# Among crystals that contain selenium, a crystal with the wanted effective electron mass

The effective electron mass of 11 crystals that contain selenium is calculated one by one with rSCAN in VASP until one comes within 0.009 mₑ of 0.215 mₑ.

The following table lists the minimum direct gap of each candidate, taken from earlier calculations.

| candidate | structure | minimum direct gap (eV) |
|---|---|---|
| CaZnSe2 | P3m1 | 1.84 |
| CaSe | rock salt | 3.42 |
| CaZnSeS | P3m1 | 2.27 |
| SrSe | rock salt | 3.20 |
| Cd5Se4S | R3m | 1.00 |
| BeSe | zinc blende | 5.01 |
| MgZnSeS | P3m1 | 2.49 |
| Sc2SeO2 | I4/mmm | 2.45 |
| ZrHfSe2O2 | Pmm2 | 1.04 |
| GeSnSeS3 | P1 | 2.33 |
| Zn5TeSeS3 | Imm2 | 1.66 |

Among crystals that contain selenium, a larger minimum direct gap has mostly gone with a larger effective electron mass in earlier results, and the search uses this as a guide.

The first candidate is SrSe, and its effective electron mass comes out as 0.390 mₑ. This is above the target, and MgZnSeS is chosen next for its smaller minimum direct gap of 2.49 eV. It yields 0.206 mₑ. With this, the search has found the crystal it was looking for after two runs.